**Screening films that contain oxygen for a target ionisation energy**

Objective: one of 12 films that contain oxygen with an ionisation energy of 6.70 eV, to within 0.10 eV. Method: PBE in VASP 6.6.1, one candidate per run.

Previously calculated band gaps for all candidates are as follows.

```
candidate      crystal structure                     film  band gap (eV)
NaTaO3(100)                 Cmcm                   14.4 Å            3.7
CaMnO3(100)                 Pnma                    5.4 Å            0.9
MgSiO3(001)                 C2/m                   22.2 Å            2.7
ScNbO4(001)               I4_1/a                   10.6 Å            3.3
Si5S2O8(001)                   –    9 Å, S at the surface            2.9
AlCuO2(11-20)           P6_3/mmc                    5.8 Å            1.5
BaLaGaO4(100)               I4mm                    9.9 Å            2.0
ZrHfSeO3(010)                  –  10 Å, Se at the surface            1.9
PbSeO3(001)               P2_1/m                   19.2 Å            3.1
NbCuO3(100)                 C2/m                    5.1 Å            1.9
HfTiO4(010)               P2_1/m                    3.6 Å            3.8
K4I2O(100)                I4/mmm                   13.4 Å            1.0
```

The selection is guided by earlier results for films that contain oxygen: in these, band gap and ionisation energy mostly increase together.

For AlCuO2(11-20), the first candidate, the calculated ionisation energy is 4.86 eV. The result is too low. Next is a crystal with a larger band gap: Si5S2O8(001), with 2.9 eV. It gives 7.06 eV. Assuming a straight line through the last two results, the target lies at a band gap of about 2.7 eV. MgSiO3(001) (2.7 eV) is closest and yields 6.02 eV. The search ends without a match. Based on the results so far and the rule guiding the search, the sought crystal should have a band gap between 2.7 eV and 2.9 eV, but none of the untried candidates falls in this range. The closest result is that of Si5S2O8(001), with 7.06 eV.